This example searches among 10 crystals that contain tellurium. The goal is a transverse speed of sound of 1.50 km/s, within 0.03 km/s. Each run calculates one candidate with LDA in SIESTA 5.4.2. Start with what is known. Earlier calculations give the following volumes per atom for the candidates.

| candidate | volume per atom (Å³) |
|---|---|
| Hg3Te2Se (I-4m2) | 31.88 |
| PbTe (rock salt) | 32.88 |
| ZnCdHgTe3 (P3m1) | 30.72 |
| Ga2TeS (R-3m) | 20.79 |
| AgInTe2 (I-42d) | 32.09 |
| Ca3SnTe4 (Pm-3m) | 30.70 |
| HgTe (zinc blende) | 33.69 |
| Mg3CdTe3Se (Pmm2) | 31.26 |
| CdTe (wurtzite) | 33.47 |
| InTe (NiAs type) | 29.26 |

Earlier results for crystals that contain tellurium show that those with a larger volume per atom mostly have a lower transverse speed of sound. We use this to choose the next candidate. The search begins with AgInTe2, which gives 1.56 km/s. The value exceeds the target. Next is PbTe, with a larger volume per atom, namely 32.88 Å³. The calculation gives 1.86 km/s. The value for PbTe went away from the target. The volume per atom is clearly not the only factor. The search continues. We are too high. A crystal with a larger volume per atom should help. HgTe has 33.69 Å³ and gives 1.39 km/s. A linear estimate from the last two results gives a volume per atom of about 33.50 Å³. Among the crystals left, CdTe is nearest, at 33.47 Å³. There we get 1.51 km/s. This matches the target of 1.50 km/s, so this crystal is the answer.